**Looking among crystals that contain germanium for a set band gap**

Of 12 crystals that contain germanium, one is sought whose band gap is 0.827 eV, within 0.100 eV. Runs use PBEsol in CP2K 2026.2, one candidate after another.

Values of formation energy for the candidates come from earlier calculations and are given below.

| candidate | structure | formation energy (eV/atom) |
|---|---|---|
| GeTe | P4/nmm | -0.123 |
| Zr10Ge7 | P-31m | -0.854 |
| GeO2 | P3_121 | -1.540 |
| Cs4HfGeCl12 | R-3m | -1.846 |
| GeSnTeSe | R3m | -0.288 |
| GeSn | C2/m | 0.072 |
| Y2Ge2Te5 | P-3m1 | -0.772 |
| Ge2SnPb5C2 | R3m | 0.874 |
| Zr2PdPtSiGe | Pmm2 | -0.952 |
| ScVSiGe | Pmc2_1 | -0.501 |
| SiGe3N4O2 | P1 | -0.837 |
| Si4Ge2Sn3C5 | Cm | 0.431 |

Earlier results suggest a rule for crystals that contain germanium. Those with a higher formation energy mostly show a smaller band gap, and the next candidate is picked accordingly.

1. First candidate: GeTe. It gives 0.151 eV.
2. Since the value is too low, ScVSiGe is chosen for its lower formation energy of -0.501 eV/atom. Its result is 0.000 eV.
3. Against the rule of thumb, ScVSiGe ends up further from the target. Clearly formation energy is not the only factor. The search goes on. Since the value is too low, Zr10Ge7 is chosen for its lower formation energy of -0.854 eV/atom. Its result is 0.000 eV.
4. That is too low, so next comes a crystal with a lower formation energy: Zr2PdPtSiGe, at -0.952 eV/atom. It gives 0.873 eV.

This is the crystal that was looked for, so the search ends here.